Here the share of Sr replaced by La is varied until the volume per atom of Sr3In (Fm-3m) lies within 0.4 Å³ of 33.5 Å³. Every run uses PET-MAD-S 1.6 and the program UPET. The settings at which a run can be made are 0, 33.3, 66.7 and 100 %, and none besides.

The first run, at 0 %, gives 39.4 Å³. The opening run, at an extreme setting, gave too high a value. That leaves settings on a single side. Next is 33.3 %, with a result of 36.2 Å³. A linear estimate from the last two runs puts the target at roughly 61 %. The nearest setting we can use is 66.7 %, and there the result is 33.3 Å³. We are within the tolerance, so the search is complete.